### Finding the pressure that gives TlBiS2 (R-3m) the right lattice parameter a

This search looks for the pressure that brings the lattice parameter a of TlBiS2 (R-3m) to 4.0732 Å, to within 0.0020 Å, using r2SCAN in VASP. Runs are available at 0, 0.5, 1, 1.5 and 2 GPa and at no other settings.

At 1 GPa, the opening run comes out at 4.0960 Å. So far the result is too high. Physics offers a guide here: pressure usually shortens the lattice parameters. Following that hint, the next run uses 1.5 GPa and yields 4.0843 Å.

A straight line through the last two runs reaches the target at about 1.97 GPa. The nearest available setting is 2 GPa, which gives 4.0730 Å. That falls inside the tolerance, which brings the search to a close.